# Searching films that contain nitrogen for a crystal with a target density of states near the Fermi level

The task was to identify, among 11 films that contain nitrogen, a crystal with a density of states near the Fermi level of 0.776 states/eV per atom ± 0.020 states/eV per atom. I calculated candidates one by one using PBEsol in Quantum ESPRESSO 7.5.

I start from the mean nearest-neighbour distance of the candidates, which earlier calculations have already determined. The values are listed below.

<table>
<tr><th>candidate</th><th>crystal structure</th><th>film</th><th>mean nearest-neighbour distance (Å)</th></tr>
<tr><td>TaN(11-20)</td><td>WC type</td><td>8.8 Å</td><td>2.143</td></tr>
<tr><td>Zr2Ti2CrN5(010)</td><td>Immm</td><td>8.7 Å</td><td>2.091</td></tr>
<tr><td>Nb2CN(100)</td><td>Imm2</td><td>7.6 Å</td><td>2.089</td></tr>
<tr><td>ZrTiN2(010)</td><td>C2/m</td><td>9.3 Å</td><td>2.077</td></tr>
<tr><td>Zr2NbCN2(010)</td><td>Imm2</td><td>4.5 Å</td><td>2.168</td></tr>
<tr><td>InN(110)</td><td>–</td><td>8 Å, In at the surface</td><td>2.260</td></tr>
<tr><td>HfMoN2(11-20)</td><td>P-6m2</td><td>4.4 Å</td><td>2.082</td></tr>
<tr><td>CrN(11-20)</td><td>P6_3/mmc</td><td>4.0 Å</td><td>1.885</td></tr>
<tr><td>YSc2N3(10-10)</td><td>P-3m1</td><td>8.5 Å</td><td>2.090</td></tr>
<tr><td>TiVN2(110)</td><td>P4/mmm</td><td>10.3 Å</td><td>2.012</td></tr>
<tr><td>HfMoCN(11-20)</td><td>P3m1</td><td>4.5 Å</td><td>2.068</td></tr>
</table>

For films that contain nitrogen, earlier results show that a larger mean nearest-neighbour distance mostly goes with a lower density of states near the Fermi level, and I choose the next candidate on that basis.

Starting candidate: InN(110), result 0.234 states/eV per atom. The result is below the target. Next came TiVN2(110), with a smaller mean nearest-neighbour distance of 2.012 Å, which gave 0.676 states/eV per atom. Since the value falls short of the target, I took CrN(11-20), whose mean nearest-neighbour distance is smaller at 1.885 Å. The result was 0.777 states/eV per atom. This crystal is the one I was looking for.